This search covers 10 crystals that contain tellurium. The goal is a density of 5.93 g/cm³ within 0.05 g/cm³, and candidates are calculated one after another using PBE+U in VASP 6.6.1. We already have the mean atomic mass for all candidates, as listed here.

\begin{tabular}{lrr}
\hline
candidate & structure & mean atomic mass (u) \\
\hline
Zn2TeS & P-4m2 & 72.6 \\
Cd2TeS & P-4m2 & 96.1 \\
MnCdTe2 & Cm & 105.6 \\
ZnCdTe2 & P3m1 & 108.2 \\
MgZnTe2 & P3m1 & 86.2 \\
CaCuTeO & Pmmm & 61.8 \\
Ti4TeS3 & P-6m2 & 51.9 \\
Zn5PbTe3Se3 & P3m1 & 96.2 \\
Zn5HgTe3Se3 & P3m1 & 95.6 \\
Eu2TeS & P4/mmm & 115.9 \\
\hline
\end{tabular}

In earlier results for crystals that contain tellurium, candidates with a higher mean atomic mass mostly showed a higher density. That trend guides the selection here.

1. Run 1: Ti4TeS3, giving 5.08 g/cm³.
2. The result falls short, so we pick MgZnTe2, with a higher mean atomic mass of 86.2 u. Its result is 4.50 g/cm³.
3. The result for MgZnTe2 moved away from the target, against the rule of thumb, so mean atomic mass is not all that counts. The search continues. To bring the value up toward the target, we try a higher mean atomic mass. Eu2TeS, at 115.9 u, gives 5.96 g/cm³.

This crystal falls within the tolerance of the target, so the search ends with it.